Finding the pressure that gives Cd3Ge3B2C2 (P-6m2) the wanted density

At which pressure does Cd3Ge3B2C2 (P-6m2) have a density of 6.576 g/cm³? We accept a deviation of 0.020 g/cm³. The calculations use PBEsol in VASP. You can run the calculation at 0, 1.5, 3, 4.5 and 6 GPa, but at no other setting.

First we calculate at 0 GPa. This gives 6.530 g/cm³. The value so far is too low. Since pressure raises the density, we move to 1.5 GPa. It gives 6.627 g/cm³. No setting meets the tolerance. The neighbouring settings 0 GPa and 1.5 GPa give results on either side of 6.576 g/cm³. The better of the two is 0 GPa, at 6.530 g/cm³. Linear interpolation puts the target near 0.7 GPa.